In this part we want to find the volume per atom at which the band gap of Li2S (antifluorite) reaches 3.45 eV, within 0.01 eV. To answer this we ran calculations with revPBE+D3(BJ) in VASP. The calculations could be done at 13.874, 14.151, 14.429, 15.044 and 15.498 Å³ only.

We started at 13.874 Å³ and got 3.41 eV. The value from the first run, at the extreme setting, was too low. With only one direction left to go, we moved on to 14.151 Å³. This run gave 3.43 eV.

Following a straight line through the two latest points, the target should be at roughly 14.43 Å³. At 14.429 Å³, the closest setting available, we get 3.45 eV. That lies within the tolerance of the target, so no more runs are needed.